Here 8 crystals of space group Cmmm are searched for a band gap of 2.27 eV, within 0.09 eV, with one candidate at a time calculated by revPBE in Elk 10.4.9. All structures had first been relaxed with PBE. Each candidate's mean atomic mass is known beforehand and appears in the table below.

| candidate | mean atomic mass (u) |
|---|---|
| In3Ni2Cu | 87.6 |
| NbW | 138.4 |
| SnSiO4 | 35.1 |
| In3Ni2Au | 109.8 |
| SiGeO4 | 27.5 |
| HfSnO4 | 60.2 |
| BaNi2AsP | 72.1 |
| GeSnO4 | 42.6 |

Since earlier results for crystals of space group Cmmm show a higher mean atomic mass mostly going with a smaller band gap, the candidates are chosen accordingly.

First comes NbW, with a band gap of 0.00 eV.

Too low a result calls for a lower mean atomic mass, and HfSnO4, with 60.2 u, gives 2.24 eV.

The crystal thus meets the target within the tolerance, and the search ended.